I used PBE in CP2K to find which of 15 crystals that contain niobium reaches a formation energy of -3.09 eV/atom. The tolerance was 0.10 eV/atom, and each run covered one candidate. From earlier calculations we have the mean nearest-neighbour distance for each candidate:

| candidate | mean nearest-neighbour distance (Å) |
|---|---|
| TiTaNb2 (Pmmm) | 2.85 |
| Zr2TaNbO8 (P-4m2) | 2.07 |
| Ta2Nb5C7 (C2/m) | 2.23 |
| Ba4Nb2AlFeO12 (Amm2) | 2.14 |
| HfTi2NbO8 (C222) | 2.00 |
| Ta3NbWMo3 (Cmm2) | 2.77 |
| Nb4C4N (Cm) | 2.15 |
| Ba2NbFeO6 (P4/mmm) | 2.17 |
| Nb3Ge4Sn (Pmm2) | 2.67 |
| LiNbO3 (R-3) | 1.95 |
| Li2Nb2PbO7 (I4/mmm) | 2.06 |
| Nb5P6 (P6_3/mcm) | 2.52 |
| TaNbSe5 (Amm2) | 2.53 |
| NbVN2 (Ama2) | 2.13 |
| NbWSiGe (Pmm2) | 2.57 |

Among crystals that contain niobium, a larger mean nearest-neighbour distance mostly goes with a higher formation energy. That is what earlier results show. It guided my choice here. The search began with TiTaNb2. That gives 0.04 eV/atom. Too high, so I picked Zr2TaNbO8, whose mean nearest-neighbour distance is smaller at 2.07 Å. Its result is -2.86 eV/atom. A straight line through the last two results puts the target at a mean nearest-neighbour distance of about 2.01 Å. HfTi2NbO8 comes nearest among those left, at 2.00 Å. It gives -3.02 eV/atom. So this is the crystal that meets -3.09 eV/atom.